**Finding a suitable band gap among crystals that contain hydrogen**

We ask which of 11 crystals that contain hydrogen has a band gap of 2.1 eV, within 0.2 eV. The band gap is calculated with LDA in VASP 6.6.1, one candidate at a time. The table below lists the mean atomic mass of each candidate, which is already known.

```
candidate          mean atomic mass (u)
Mg3Si4H2O12 (P-1)                    18
NaH (rock salt)                      12
TiH2 (I4/mmm)                        17
BH8C2N (P-1)                          5
CaAlSiH (P3m1)                       24
TiH (rock salt)                      24
H4IN (P4/nmm)                        24
CsCaH3 (P1)                          35
HfH2 (I4/mmm)                        60
LiH21O11 (P1)                         6
NaH (R-3m)                           12
```

For crystals that contain hydrogen, earlier results indicate that the band gap is mostly smaller where the mean atomic mass is higher. This relation helps in choosing which candidate to try.

For Mg3Si4H2O12, the first candidate, the calculated band gap is 5.3 eV. Being above the target, this result leads us to CsCaH3, which has a higher mean atomic mass of 35 u. The calculation returns 2.0 eV. With CsCaH3 at 2.0 eV, the target is met.